Search among crystals of space group Cm for a given band gap

The search covers 13 crystals of space group Cm and looks for a band gap of 1.094 eV within 0.200 eV. Each candidate is calculated in turn with HSE06 in VASP 6.6.1. Geometries were relaxed with r2SCAN in a preceding step.

Candidates and their known mean atomic mass:

```json
[
  {"candidate": "La4C4SO3", "mean atomic mass (u)": 57},
  {"candidate": "BiSbTe2Se", "mean atomic mass (u)": 133},
  {"candidate": "AlGa3As2P2", "mean atomic mass (u)": 56},
  {"candidate": "ZrHf2Pb3O9", "mean atomic mass (u)": 81},
  {"candidate": "Ga3In2As5", "mean atomic mass (u)": 81},
  {"candidate": "Si5Ge7", "mean atomic mass (u)": 54},
  {"candidate": "LaY2Sc3O9", "mean atomic mass (u)": 40},
  {"candidate": "Al2In3Sb2P3", "mean atomic mass (u)": 73},
  {"candidate": "Ag4TeSeS4", "mean atomic mass (u)": 77},
  {"candidate": "GeSb2Te2S2", "mean atomic mass (u)": 91},
  {"candidate": "YScO3", "mean atomic mass (u)": 36},
  {"candidate": "Si2Ge3SnC6", "mean atomic mass (u)": 39},
  {"candidate": "GaAuHg2Se3S", "mean atomic mass (u)": 117}
]
```

In earlier results on crystals of space group Cm, mean atomic masses and band gaps mostly move in opposite directions, a higher mean atomic mass going with a smaller band gap. The search relies on this. Ga3In2As5 comes first and gives 0.805 eV. Since the value is too low, the next candidate is Ag4TeSeS4, whose mean atomic mass is lower (77 u). Result: 0.000 eV. Against the rule of thumb, Ag4TeSeS4 moved the result away from the target. Mean atomic mass alone does not decide, and the search goes on. Next, with a lower mean atomic mass: La4C4SO3 (57 u), giving 3.645 eV. The last two results give a linear estimate of about 71 u for the mean atomic mass, so Al2In3Sb2P3, at 73 u, is next. It gives 1.246 eV. The crystal therefore meets the target 1.094 eV, which completes the search.